# Matching a wanted band gap within crystals that contain oxygen

The aim here is to find, among 9 crystals that contain oxygen, one with a band gap of 3.047 eV to within 0.200 eV. Each candidate gets its own LDA calculation in Elk 10.4.9, one after the other. The crystal structures were relaxed beforehand with r2SCAN.

The table gives the known mean atomic mass of each candidate.

```
candidate	structure	mean atomic mass (u)
NbPbO3	cubic perovskite	69.6
YScO3	P6_3/mmc	36.4
ScNbPb2O6	P4/mmm	64.8
SrO	P6_3/mmc	51.8
Sr2Ti2Sb2OF2	I4/mmm	63.2
Sc3InO	Pm-3m	53.1
LuGaO3	R-3c	58.5
TiO2	rutile	26.6
BeO	zinc blende	12.5
```

We lean on earlier results for crystals that contain oxygen, in which a higher mean atomic mass mostly goes together with a smaller band gap.

Starting with SrO, we get a band gap of 2.467 eV. The result is below the target, so the next pick has a lower mean atomic mass. That is YScO3, with 36.4 u, and it gives 3.110 eV. With that, we have found the crystal we wanted, and no further candidates need checking.